Screening crystals that contain indium for a given formation energy

Which of 15 crystals that contain indium has a formation energy of −0.418 eV/atom, within 0.020 eV/atom? We compute the formation energy one candidate at a time with PBE+D3(BJ) in GPAW 26.7.0. From earlier calculations, the candidates have the following mean nearest-neighbour distances:

```
candidate,structure,mean nearest-neighbour distance (Å)
GaInS2,P-6m2,2.44
InAgCl4,C2/m,2.56
InTlS3,R3m,2.61
GaInSe2,P6_3mc,2.57
InCuBi2Se5,P3m1,2.75
AlGaIn2Sb4,P-4m2,2.71
GaIn2SbAs2,P3m1,2.59
AlGa2In9Te3Se9,P31m,2.64
In2SeS,P-3m1,2.59
In8CuAg3,C222,2.84
GaInBiI,P6_3mc,2.83
In4SeS3,P-6m2,2.56
InCuSn,I4mm,2.84
GaInS2,P3m1,2.45
In2Se3,Imm2,2.58
```

Among crystals that contain indium, a larger mean nearest-neighbour distance has mostly gone with a higher formation energy in earlier results. The choice follows this.

For GaInSe2, the first candidate, the result is −0.504 eV/atom. Below the target, hence InTlS3 next, whose mean nearest-neighbour distance of 2.61 Å is larger. Result: −0.415 eV/atom. The result is within tolerance, so this is the crystal sought, and the search ends after two runs.